### Finding the pressure that gives BaSnN3 (cubic perovskite) the wanted minimum optical phonon frequency

This search concerns BaSnN3 (cubic perovskite). We want the pressure at which its minimum optical phonon frequency is 135.72 cm⁻¹, within 0.40 cm⁻¹. All runs use PET-MAD-S 1.6 in UPET 0.3.1. The available settings are 0, 1.5, 3 and 6 GPa. No other values can be used.

The search starts at 0 GPa, with a result of 126.92 cm⁻¹. Our first run took an end setting. The value came out too low. So we can only move in one direction. We try 1.5 GPa and get 129.50 cm⁻¹. A linear estimate from the last two runs gives about 5.1 GPa. The nearest setting available is 6 GPa. There we get 135.83 cm⁻¹. This lies within the tolerance. The search took three runs.